Calculations with PBEsol in GPAW are used to find at which shear strain between [001] and [100] the mean nearest-neighbour distance of Ti2CuAg (P4mm) equals 2.6621 Å, within 0.0020 Å. Calculations are available only at 0, +1.12, +2.25 and +3.38 %.

The calculation at +1.12 %, the first in the series, gives 2.6511 Å. This is below the target. One run does not show which way to go, so a second run is made at +3.38 %. It gives 2.6297 Å. The last two runs, joined by a straight line, point to about 0.0 %. The nearest setting on offer is 0 %. It gives 2.6619 Å. The target is reached within the tolerance, and the search finishes here.